The target is a mean nearest-neighbour distance of 2.4485 Å for Pd2Pt2SiGe (Cm), within 0.0004 Å. The setting to vary is the strain along [010] under uniaxial stress. Each run uses PBEsol in the unnamed plane-wave code. The search is limited to the settings -2.4, -1.2, 0, +1.2 and +2.4 %.

The search begins at 0 %. This gives 2.4450 Å.

Too low. A single run cannot show the direction. The next run is at −1.2 %. It yields 2.4487 Å. The run at −1.2 % gives 2.4487 Å, which meets the target. In total, two runs were made.